## Reaching a set phonon-limited hole mobility at 300 K in the strained plane in GaAlN2 (P3m1) by varying the biaxial strain in the (11-20) plane

I looked for the biaxial strain in the (11-20) plane at which the phonon-limited hole mobility at 300 K in the strained plane of GaAlN2 (P3m1) hits 29.2 cm²/(V s) (tolerance 0.5 cm²/(V s)), using PBEsol in Quantum ESPRESSO. The mobility also draws on other calculations: HSE06 bands from VASP, and GGA electron–phonon couplings from Quantum ESPRESSO. Runs are only available at -1, 0, +1 and +2 %.

I started at 0 % and got 35.8 cm²/(V s).
Too high, but one run can't show which way to move. A second run at +2 %: 28.9 cm²/(V s).
That meets the target of 29.2 cm²/(V s) within the tolerance, so no further runs are needed.